In this section I look among 14 crystals of space group P-6m2 that contain phosphorus for one whose mean nearest-neighbour distance is 3.6907 Å, to within 0.0500 Å. Each candidate was calculated in turn with PET-OMat-S, using UPET 0.3.1. I list here the mean atomic mass of the candidates, a quantity already available for all of them.

```
candidate	mean atomic mass (u)
SrInP	78
Co2BiP	89
Mn2PI	67
Ti4P2IBr	58
Rb6AsP	77
Cs6AsP	113
Cr2AsP	52
Ba2AgAuP2	107
Ca2AgAuP2	74
Sr2AgAuP2	90
RbTiPBr2	65
Ta2Nb3P5	80
Co2AsP	56
Cs2TiPCl	76
```

Among crystals of space group P-6m2 that contain phosphorus, a higher mean atomic mass has mostly gone together with a larger mean nearest-neighbour distance in earlier results, and I let this guide my choice. I began with Ta2Nb3P5, for which the mean nearest-neighbour distance comes out as 2.5478 Å. As the value is too low, I went on to Cs6AsP, whose mean atomic mass of 113 u is higher. The calculation gives 3.6887 Å. This crystal is the one sought, and two runs were enough to find it.